Target longitudinal speed of sound: 5.727 km/s, within 0.100 km/s. Candidates: 15 crystals of four elements. Calculated one by one, HSE06, the unnamed code.

Mean atomic mass is already known for every candidate. Listed below.

| candidate | structure | mean atomic mass (u) |
|---|---|---|
| BaCa3Sb2O | I4mm | 74 |
| Y2TaP3O | Immm | 67 |
| Sr2NiCuP2 | P-6m2 | 60 |
| Al3CuP2Se2 | P-4m2 | 46 |
| YGaCO | P6_3mc | 47 |
| WMoSiGe3 | Amm2 | 88 |
| LiGa2AgSe4 | I-4 | 71 |
| La2TaN3O | Immm | 74 |
| Al4Co2AgRu | I4/mmm | 54 |
| Ti2NiPtGe2 | P-4m2 | 82 |
| Mg2Cd2Te3S | Cm | 86 |
| TiGeN2O | Cc | 33 |
| Ti6AlSnC2 | Fm-3m | 46 |
| ZnCdSn2O6 | R3 | 51 |
| AlB2SbP2 | P3m1 | 39 |

We pick using a trend seen before in crystals of four elements. Those with a higher mean atomic mass mostly have a lower longitudinal speed of sound. The trend is not assumed beyond crystals of four elements.

Started with La2TaN3O. Got 6.332 km/s.

The value is too high. With a higher mean atomic mass of 82 u, Ti2NiPtGe2 is next and gives 5.690 km/s.

This is the one. We stop here.